### Selection of crystals that contain niobium by volume per atom

Among 10 crystals that contain niobium, one is sought whose volume per atom lies within 0.200 Å³ of 21.366 Å³. Candidates are calculated one after the other, using MACE-MPA-0 in MACE.

For all candidates, the mean atomic mass is known in advance. It is listed here.

| candidate | mean atomic mass (u) |
|---|---|
| NbAsO4 (Cmmm) | 38.6 |
| Ti2NbAl6 (C222) | 38.9 |
| Nb2AsP (Imm2) | 72.9 |
| Nb5Sb4 (I4/m) | 105.7 |
| Zr2NbMo3N6 (P3m1) | 53.9 |
| TiNbN2 (R-3m) | 42.2 |
| NbCo2 (P6_3/mmc) | 70.3 |
| NbAl2Ga (I-4m2) | 54.1 |
| Na3TaNb2O9 (P-3m1) | 38.6 |
| KLaNbBiO6 (F-43m) | 57.6 |

Earlier data on crystals that contain niobium link the mean atomic mass to the volume per atom. A higher mean atomic mass there mostly means a larger volume per atom. This directs the search.

The search starts with NbAsO4. The result is 12.472 Å³.

The result is below the target. The next candidate should have a higher mean atomic mass. Nb5Sb4, at 105.7 u, gives 21.299 Å³.

This crystal is the match. The search took two runs.